The target is a film height of 2.802 Å for CaZnCl4 (single layer), with a tolerance of 0.006 Å. The biaxial strain in its plane is varied between runs, each calculated with PBE+D4 in CP2K 2026.2. At settings other than 0, +0.75, +1.5 and +3 %, no runs could be done.

At 0 %, the first calculation yields 2.871 Å.

Since the search began at an end of the range and the result there is too high, only one side of the range is left to examine. The calculation at +1.5 % gives 2.806 Å.

The deviation from the target is now within the tolerance, and the search is concluded.